Runs with PBEsol in Quantum ESPRESSO were used to locate the biaxial strain in the (010) plane at which the in-plane stress of HfO2 (P2_1/c) equals 1.9 GPa to within 0.3 GPa. The set of possible settings is fixed: -1, -0.5, +0.5 and +1 %.

Starting at -0.5 %, the result is -1.2 GPa. So far the value is too low. The next setting follows from the fact that more stretching needs more tensile stress, which points to +0.5 %. Its result is 1.4 GPa.

Still short of the target, though moving the right way. A run further on at +1 % gives 2.7 GPa. No available setting hits 1.9 GPa within the tolerance. The target falls between +0.5 % and +1 %, and of these +0.5 % comes closest with 1.4 GPa. Linear interpolation between them puts the target at roughly +0.69 %.